### Finding the pressure at which AlRu (CsCl type) has the desired density

The question is at which pressure the density of AlRu (CsCl type) reaches 8.20 g/cm³, within 0.02 g/cm³. I answered it with PET-OMAD-S calculations in UPET. We can run the calculations at 0, 3, 6 and 12 GPa and at no other setting.

A first calculation at 0 GPa returns 8.08 g/cm³.

So far the value is too low. The next setting follows from the fact that pressure raises the density, which points to 6 GPa. Its result is 8.31 g/cm³.

A linear estimate from the last two points puts the target near 3.1 GPa. The closest setting that can be run is 3 GPa, and it gives 8.20 g/cm³.

This is close enough to 8.20 g/cm³, and the search ends after three runs.

The runs from the description above, listed in the order they were done:

| pressure (GPa) | density (g/cm³) |
|---|---|
| 0 | 8.08 |
| 6 | 8.31 |
| 3 | 8.20 |